### Matching an electron affinity within films that contain phosphorus

Target: an electron affinity of 4.2 eV ± 0.1 eV, among 12 films that contain phosphorus. Each electron affinity is calculated individually with PBEsol in CP2K. Structure relaxation was done earlier, with r2SCAN. Known values of band gap from earlier calculations are collected here for all candidates.

| candidate | crystal structure | film | band gap (eV) |
|---|---|---|---|
| AlGa2InP4(010) | Cm | 9.8 Å | 1.541 |
| Al3Ga2Sb4P(11-20) | R3m | 8.5 Å | 0.734 |
| Al2GaAs2P(11-20) | P3m1 | 7.9 Å | 1.121 |
| Ga3As2P(100) | I-4m2 | 4.0 Å | 1.533 |
| Li4PH(001) | I4_1/a | 15.1 Å | 1.291 |
| Ga5As3P2(100) | Imm2 | 7.9 Å | 1.052 |
| BiPO4(001) | Cmcm | 7.2 Å | 4.129 |
| Ga2In3As3P2(11-20) | R3m | 6.2 Å | 0.439 |
| Al3SbPN(010) | Cm | 5.4 Å | 0.354 |
| HgP4(010) | P2_1/c | 10.4 Å | 0.429 |
| Sr3P4(010) | Fdd2 | 12.9 Å | 0.909 |
| Al2PN(11-20) | R3m | 5.2 Å | 0.796 |

The choice of candidate follows a trend seen in earlier results for films that contain phosphorus: a larger band gap mostly comes with a smaller electron affinity.

First, AlGa2InP4(010) is calculated, giving an electron affinity of 4.0 eV. Below the target, so the search turns to a smaller band gap. Li4PH(001), at 1.291 eV, yields 2.1 eV. For Li4PH(001), the result moved the wrong way. The band gap is evidently not the only factor. Since the value is too low, we choose Al3SbPN(010), whose band gap is smaller at 0.354 eV. The result is 4.7 eV. A straight line through the last two results puts the target at a band gap of about 0.534 eV. Of the remaining candidates, Ga2In3As3P2(11-20) comes nearest (0.439 eV) and gives 4.6 eV. Too high. The next candidate, Sr3P4(010), has a larger band gap of 0.909 eV and gives 2.4 eV. Too low. The next candidate, Al3Ga2Sb4P(11-20), has a smaller band gap of 0.734 eV and gives 4.2 eV. This crystal meets the target of 4.2 eV within tolerance, so the search stops.